## The formation energy across crystals of space group P3m1 that contain phosphorus: a search for a set value

Among 14 crystals of space group P3m1 that contain phosphorus, one with a formation energy of −0.6667 eV/atom to within 0.0300 eV/atom is sought. Candidates are calculated one after another, using PET-MAD-S 1.6 in UPET 0.3.1.

The following table lists the mean atomic mass, already known, for each candidate.

| candidate | mean atomic mass (u) |
|---|---|
| Al2BSbP2 | 41.4 |
| TaNbP2 | 84.0 |
| AlGa4InP6 | 50.5 |
| Mg2PCl | 28.8 |
| GaIn2As2P | 80.0 |
| Al5BP2N4 | 22.0 |
| Al3As2P | 43.6 |
| Ga3AsP2 | 57.7 |
| In3SbP2 | 88.0 |
| Al3AsP2 | 36.3 |
| Al2InPN2 | 38.0 |
| AlBP2 | 24.9 |
| AlIn2Sb2P | 88.5 |
| In3AsP2 | 80.2 |

Earlier results for crystals of space group P3m1 that contain phosphorus show that those with a higher mean atomic mass mostly have a higher formation energy. This guides the choice of candidates.

For the first candidate, Ga3AsP2, the formation energy comes out as −0.4875 eV/atom. This is above the target, so a crystal with a lower mean atomic mass is taken next: Al3As2P, with a mean atomic mass of 43.6 u. It gives −0.6488 eV/atom. The value is within the tolerance of the target, so this is the crystal that was looked for, and two runs were needed.